Out of 9 crystals that contain oxygen, which one has a volume per atom of 15.720 Å³ within 0.200 Å³? Candidates are calculated one at a time with LDA+U in the unnamed plane-wave code to answer this. For all candidates the mean atomic mass is known in advance, as shown in the following table.

\begin{tabular}{lrr}
\hline
candidate & structure & mean atomic mass (u) \\
\hline
ZnSnO3 & R32 & 46.4 \\
MgSn3O4 & P-1 & 55.6 \\
YCuO2 & P6\_3/mmc & 46.1 \\
YAuO2 & P6\_3/mmc & 79.5 \\
KTi2BiO6 & I-42m & 44.0 \\
ZrTiO4 & P-4m2 & 33.8 \\
HfTiPb2O6 & P4/mmm & 73.7 \\
SiGeO4 & Cmmm & 27.5 \\
YAgO2 & P6\_3/mmc & 57.2 \\
\hline
\end{tabular}

Earlier results for crystals that contain oxygen show that those with a higher mean atomic mass mostly have a larger volume per atom, which helps guide the choice of the next candidate. KTi2BiO6 was calculated first and gives a volume per atom of 11.415 Å³. That is too low, so the next candidate should have a mean atomic mass that is higher: HfTiPb2O6, with 73.7 u. It gives 12.699 Å³. As the result lies below the target, the search continues with YAuO2, where the mean atomic mass is higher at 79.5 u, and obtains 15.702 Å³. Since this meets the target value 15.720 Å³, the search is finished.